## Adjusting the share of Rb replaced by Cs to obtain the required lattice parameter a in RbH (rock salt)

The aim is to find the share of Rb replaced by Cs at which the lattice parameter a of RbH (rock salt) reaches 6.260 Å, to within 0.020 Å. This is answered with PBEsol calculations in VASP 6.6.1. Only the settings 0, 25, 50, 75 and 100 % are available for these runs.

The search begins at 75 %, where the value is 6.197 Å. The value is too low. With only one point there is no indication of direction, so a second run follows at 25 %, giving 6.032 Å.

The last two points, joined by a straight line, meet the target at around 94 %. Taking the nearest available setting, 100 %, the result is 6.262 Å. The target is reached to within tolerance, and the search ends.

The runs described above are listed in the table below in the order in which they were carried out.

```
share replaced (%)  a (Å)
75                  6.197
25                  6.032
100                 6.262
```